Here the task was to find, among 11 crystals that contain oxygen, a crystal with a shear modulus of 30.97 GPa (tolerance 2.00 GPa). We worked through them one by one with SevenNet-l3i5 calculations in SevenNet 0.13.0.

From earlier calculations we already had the formation energy of each candidate, listed below.

```
candidate,formation energy (eV/atom)
Ba3Ti2NbO9 (P-3m1),-2.990
Sr4NbAsO8 (C2/m),-2.470
Hf5SN5O (Cm),-1.848
TaO2 (Pa-3),-2.355
BaHf2PbO6 (P4/mmm),-2.959
Al2GaInO6 (P-3m1),-2.316
HfSiGe2N4O2 (P1),-1.187
Ba2SrZr2Nb2O12 (R-3m),-2.984
ZrNb2Pb3O9 (Pm),-2.076
CsAlSiO4 (Pnc2),-2.712
ZnCdRh4O8 (F-43m),-0.846
```

For crystals that contain oxygen, earlier results suggested that when the formation energy was higher, the shear modulus was mostly lower. That steered the choice.

First up was Hf5SN5O. Its shear modulus was 63.02 GPa. It was too high, so we went for a crystal with a higher formation energy. That was ZnCdRh4O8, at -0.846 eV/atom, and it came out at 29.23 GPa. That matched the target of 30.97 GPa, and the search ended after two runs.